# Identifying crystals of space group P1 with a target band gap

This study searches 15 crystals of space group P1 for a band gap of 1.016 eV within 0.100 eV. Each candidate is evaluated in turn with r2SCAN+rVV10 as implemented in the unnamed plane-wave code. The volume per atom of each candidate, known from earlier calculations, is listed below.

| candidate | volume per atom (Å³) |
|---|---|
| W3Te2S4 | 21.0 |
| Ge2SnPbF8 | 15.6 |
| Sc3AlGa4O12 | 11.2 |
| W3Te4S2 | 23.7 |
| Zn2HgS3 | 19.3 |
| Y2TaNbO8 | 11.8 |
| Zn2HgTe3 | 27.2 |
| Al2GaSbAsP | 23.7 |
| GaIn5As2P4 | 25.3 |
| ScAlGa2O6 | 10.7 |
| Ge2SeS | 22.5 |
| ScAl3Ga4O12 | 10.3 |
| Zn2HgSe3 | 22.1 |
| KNaLi6Pb2O8 | 11.8 |
| ScNb2VB4 | 11.1 |

In the case of crystals of space group P1, earlier work shows that a larger volume per atom is largely associated with a smaller band gap, and the search is steered accordingly.

The initial calculation, for ScAlGa2O6, returns a band gap of 3.832 eV. With the value too high, a larger volume per atom is sought, and Ge2SeS (22.5 Å³) is selected. It returns 1.161 eV. Since the result lies above the target, the next candidate should have a larger volume per atom. The choice is W3Te4S2 (23.7 Å³), giving 0.980 eV. Agreement with 1.016 eV is achieved within the tolerance, identifying this crystal as the one sought.